At what pressure is the lattice parameter b of K2TiCoO4 (Pmm2) 4.421 Å, to within 0.009 Å? We find out with PBEsol calculations in VASP 6.6.1. Runs are possible only at 0, 4, 8 and 12 GPa.

A run at 0 GPa opens the search with 4.543 Å.

The value so far is too high. Since pressure usually shortens the lattice parameters, the next run uses 4 GPa. It gives 4.476 Å.

The last two runs, joined by a straight line, point to about 7.3 GPa. The next run, at 8 GPa, the nearest available setting, gives 4.418 Å.

This lies within the tolerance, so the search ends after three runs.